For 13 crystals that contain calcium, the volume per atom is computed candidate by candidate with PBE in VASP until one reaches 20.3 Å³ within 0.6 Å³.

The following table lists the known mean atomic mass of each candidate.

```
candidate               mean atomic mass (u)
SrCaSn2O6 (P4/mmm)                        46
CaMn3Si7 (R-3c)                           36
Ca2Mn2SbAs2 (C2/m)                        66
K2Ba3Sr2Ca (R3m)                          88
Ca2Mn3Ge2 (Pmma)                          56
BaCa2SbN (P4/mmm)                         71
CaCrP (I4_1md)                            41
Ca3Ni6PtB2 (R-3m)                         57
Ca5CdFe2 (I4/mcm)                         53
CaZnCd (Ima2)                             73
BaCa2PbO (P4/mmm)                         88
CaZrRuPbO6 (F-43m)                        54
Ba2Ca2Cu3HgO8 (P4/mmm)                    55
```

Candidates are ordered using a trend found earlier for crystals that contain calcium, in which a higher mean atomic mass mostly goes with a larger volume per atom.

Starting with CaMn3Si7, the volume per atom is 14.7 Å³. The last value lies below the target. Moving to a higher mean atomic mass, CaCrP (41 u) is calculated, and 20.5 Å³ is obtained. This crystal is therefore identified as the one sought, and no further candidates are examined.